The mean nearest-neighbour distance of Sb2Te3 (R-3m) as a function of the pressure

The question is at which pressure the mean nearest-neighbour distance of Sb2Te3 (R-3m) reaches 3.08 Å, to within 0.01 Å. Calculations with CP2K at the PBE+D3 level are used to answer it. Calculations are, however, available only at 0, 1, 2 and 4 GPa, so the answer must be drawn from these settings alone.

The first run, at 2 GPa, gives 3.05 Å. Because pressure usually brings the atoms closer together, a value that is too low indicates which side of the range to explore. The next run, at 0 GPa, yields 3.08 Å. This agrees with the target of 3.08 Å to within the tolerance, and the search ends after two runs.